Candidates come from a set of 11 crystals that contain hafnium, and PBE+D3(BJ) calculations in VASP 6.6.1 give the formation energy of each in turn until one reaches −1.52 eV/atom, within 0.03 eV/atom.

Earlier calculations provide the following values of the volume per atom for the candidates.

```
candidate           volume per atom (Å³)
Hf2Sn2Se5S3 (Cm)                   24.12
ZrHf2Se5S (P3m1)                   23.83
Zr2HfTaS8 (P2/m)                   20.73
HfTi3S8 (P-3m1)                    18.84
HfTiF8 (P2)                        14.66
HfSn3Se8 (Cm)                      25.43
ZrHfTa2S8 (P2/m)                   19.85
Hf3Nb2Te10 (P-3m1)                 26.83
Hf2TiSe6 (P-3m1)                   22.95
Zr2HfSnTe8 (P2/m)                  29.83
HfTe3 (P2_1/m)                     27.73
```

For crystals that contain hafnium, earlier results indicate that the volume per atom and the formation energy mostly rise together. The search therefore picks candidates by their volume per atom.

For the first candidate, Hf2TiSe6, the calculation yields a formation energy of −1.25 eV/atom. This is too high, so the next candidate has a smaller volume per atom: Zr2HfTaS8, at 20.73 Å³. It gives −1.51 eV/atom. The search therefore ends with this crystal as the one sought.